## Selection of a crystal with a given maximum zone-centre phonon frequency without LO shift from crystals of the Cu3Au type

Among 11 crystals of the Cu3Au type, one with a maximum zone-centre phonon frequency without LO shift of 371.95 cm⁻¹ ± 4.00 cm⁻¹ is to be found. LDA calculations in GPAW 26.7.0 are made for one candidate at a time. Values of volume per atom, known for each candidate from previous calculations, are summarised in the following table.

| candidate | volume per atom (Å³) |
|---|---|
| ZrGa3 | 16.31 |
| AuRh3 | 14.22 |
| LuIn3 | 22.09 |
| ScPd3 | 14.85 |
| LiIn3 | 21.31 |
| YSn3 | 24.20 |
| Al3Rh | 13.92 |
| BaIn3 | 28.36 |
| AgMo3 | 15.01 |
| YAu3 | 19.12 |
| Ag3Bi | 18.93 |

Earlier results for crystals of the Cu3Au type show that those with a larger volume per atom mostly have a lower maximum zone-centre phonon frequency without LO shift. This was used to guide the choice of candidates.

The search is started with ZrGa3. Its maximum zone-centre phonon frequency without LO shift is found to be 234.53 cm⁻¹.

Too low a value is found, so the search moves to a smaller volume per atom. For Al3Rh, with 13.92 Å³, 370.40 cm⁻¹ is obtained.

The target of 371.95 cm⁻¹ is met within the tolerance, so this crystal is the one that was looked for.